Search among crystals that contain sulfur for a target volume per atom

To identify which of 12 crystals that contain sulfur reaches a volume per atom of 21.6 Å³, within 0.5 Å³, the candidates are calculated in turn with PBEsol in VASP. Each candidate is listed below with its mean atomic mass, known in advance.

```
candidate             mean atomic mass (u)
Y2Fe2S3O3 (P-4m2)                    43.37
Zn4PbS5 (I4/mmm)                     62.90
Sc3Sb2S (P-3m1)                      68.41
K4Li4SeS3 (I4mm)                     29.94
Ba3Sr3Pb2S2 (P-4m2)                 115.34
ZnCd6S7 (Cm)                         68.88
Zn3CdS2O2 (Amm2)                     50.58
AlMo4S8 (F-43m)                      51.33
Ta2SN (Amm2)                        101.99
Bi3AsS3 (R3m)                       114.01
Zn6TeS5 (P31m)                       56.68
ZnCdCu4Sn2S8 (P-42m)                 57.87
```

Earlier results for crystals that contain sulfur indicate that a higher mean atomic mass mostly comes with a larger volume per atom, and the candidates are chosen with this in mind. For Y2Fe2S3O3, taken first, the volume per atom is found to be 14.9 Å³. Too low a value is obtained, so the search moves to a higher mean atomic mass. For Sc3Sb2S, with 68.41 u, the result is 21.8 Å³. The crystal sought is thus found after two runs.